At which pressure does the volume per atom of ZrPdF6 (R-3) come to 12.709 Å³, to within 0.100 Å³? Calculations with PET-MAD-S 1.6 in UPET 0.3.1 are used to find out. Calculations are available only at the following settings: 0, 1.5, 3, 4.5 and 6 GPa.

Run 1 at 4.5 GPa gives 13.077 Å³. The current result is too high. Since pressure lowers the volume per atom, the next run uses 6 GPa, on the side this indicates. It gives 12.775 Å³. This meets the target of 12.709 Å³ within the tolerance, and the search stops here.